I search for the biaxial strain in the (001) plane that gives HfN (rock salt) a mean nearest-neighbour distance of 2.2565 Å, within 0.0030 Å. The runs use PBE in the unnamed plane-wave code. Keep in mind that the setup allows -2.4, -1.6, -0.8 and 0 % and nothing else.

At -1.6 %, the first run comes out at 2.2376 Å. So far the value comes out too low. I choose 0 % next because stretching a crystal usually moves its atoms apart, and it gives 2.2740 Å.

From the last two runs, a linear estimate gives about -0.77 %. The nearest available setting is -0.8 %, and there I get 2.2558 Å. It falls within the tolerance, which ends the search after three runs.